Which isotropic strain gives CoCl3 (ReO3 type) a volume per atom of 24.6 Å³, within 0.1 Å³? Runs with PBEsol in the unnamed plane-wave code settle it. The search is limited to -2.11, -0.97, 0 and +1.18 %, as runs at other settings are not possible.

Starting at 0 % gives 23.7 Å³. The value so far is too low. Since a stretched lattice has more volume per atom, the next setting is +1.18 %. It gives 24.6 Å³. That result is close enough to 24.6 Å³. The search stops after two runs.